**Search among crystals that contain magnesium for a given Debye temperature**

Search among 12 crystals that contain magnesium for a Debye temperature of 243.60 K, within 20.00 K. Each candidate is calculated separately with PBEsol, using VASP.

Known in advance for every candidate: the mean atomic mass.

```json
[
  {"candidate": "BaMgC2O6 (R-3m)", "mean atomic mass (u)": 28.2},
  {"candidate": "Mg2Ge (Pnma)", "mean atomic mass (u)": 40.4},
  {"candidate": "Mg4SeO3 (Pm-3m)", "mean atomic mass (u)": 28.0},
  {"candidate": "MgCdSe2 (P-4m2)", "mean atomic mass (u)": 73.7},
  {"candidate": "Li4Mg4As3P (P-43m)", "mean atomic mass (u)": 31.7},
  {"candidate": "RbMg4As2P (P4/mmm)", "mean atomic mass (u)": 45.4},
  {"candidate": "LiMgAlF6 (P312)", "mean atomic mass (u)": 19.1},
  {"candidate": "Mg6Sb3As (Cm)", "mean atomic mass (u)": 58.6},
  {"candidate": "Mg8Si3Sn (Pm-3m)", "mean atomic mass (u)": 33.1},
  {"candidate": "MgSc (CsCl type)", "mean atomic mass (u)": 34.6},
  {"candidate": "Mg2SiGeP4 (I-4)", "mean atomic mass (u)": 34.2},
  {"candidate": "MgZnO2 (R3m)", "mean atomic mass (u)": 30.4}
]
```

For crystals that contain magnesium, earlier results indicate that the Debye temperature is mostly lower where the mean atomic mass is higher. The choice of candidates follows this trend.

The first candidate is MgZnO2. Its Debye temperature comes out at 465.48 K.

The last result is too high, so the next candidate has a higher mean atomic mass: Mg6Sb3As, with 58.6 u. It gives 220.74 K.

The last result is too low, so the next candidate has a lower mean atomic mass: RbMg4As2P, with 45.4 u. It gives 270.20 K.

The search ends without a match. From the results so far and the rule that guided the search, the wanted crystal should have a mean atomic mass between 45.4 u and 58.6 u, but none of the untried candidates falls in that interval. The closest result was that of Mg6Sb3As, at 220.74 K.